This search goes through 12 crystals that contain hydrogen, calculating the density of each in turn with PBE in the unnamed code, until one reaches 3.66 g/cm³ within 0.40 g/cm³.

Known values of mean atomic mass for the candidates are as follows.

\begin{tabular}{lr}
\hline
candidate & mean atomic mass (u) \\
\hline
MgWH5 (P6/mmm) & 30.5 \\
ZrH5 (R-3m) & 16.0 \\
HF (P4/nmm) & 10.0 \\
YbH3 (Fm-3m) & 44.0 \\
TiH4 (Im-3m) & 10.4 \\
H3ClO (R3m) & 10.9 \\
AlH (Fmmm) & 14.0 \\
LiH2 (R-3m) & 3.0 \\
TaH (Pnma) & 91.0 \\
Cu6Au2H (P4/mmm) & 86.2 \\
FeCuH4 (Cmmm) & 20.6 \\
CoSbH4 (P4/mmm) & 30.8 \\
\hline
\end{tabular}

Earlier results for crystals that contain hydrogen show that those with a higher mean atomic mass mostly have a higher density. This guides the choice.

The first candidate is ZrH5, and its density comes out as 4.22 g/cm³. That is too high, so a crystal with a lower mean atomic mass is next: H3ClO, whose mean atomic mass is 10.9 u. It gives 1.27 g/cm³. Too low. Turning to a higher mean atomic mass, the next candidate is AlH (14.0 u), which gives 1.63 g/cm³. Between 14.0 u and 16.0 u is where the mean atomic mass of the wanted crystal should lie, judging by the results so far and the rule used for the search. No untried candidate lies in that range, so the search ends without a result. The closest value, 4.22 g/cm³, belongs to ZrH5.